One of 8 crystals of space group Cmc2_1 that contain nitrogen is to be found whose refractive index is 2.193, to within 0.030. PBEsol calculations in VASP 6.6.1 treat one candidate at a time. The band gap of each candidate is known from earlier calculations and listed below.

<table>
<tr><th>candidate</th><th>band gap (eV)</th></tr>
<tr><td>NaSi2N3</td><td>4.22</td></tr>
<tr><td>Li2PNO2</td><td>5.73</td></tr>
<tr><td>Ti2N2O</td><td>2.10</td></tr>
<tr><td>Si2N2O</td><td>4.94</td></tr>
<tr><td>LiSi2N3</td><td>5.00</td></tr>
<tr><td>Al3As2N</td><td>1.45</td></tr>
<tr><td>Al3PN2</td><td>2.41</td></tr>
<tr><td>LiGe2N3</td><td>2.92</td></tr>
</table>

The choice uses a trend from earlier results for crystals of space group Cmc2_1 that contain nitrogen: where the band gap is larger, the refractive index is mostly lower.

First candidate: NaSi2N3, with 2.051.

The value falls short of the target, so the choice moves to a smaller band gap. Al3PN2 (2.41 eV) gives 2.622.

To lower the result, the next crystal has a larger band gap: LiGe2N3, 2.92 eV, giving 2.279.

After three runs, the search ends without a match. The results so far and the rule that guided the search put the wanted band gap between 2.92 eV and 4.22 eV, but no untried candidate falls in that range. The closest result was that of LiGe2N3, at 2.279.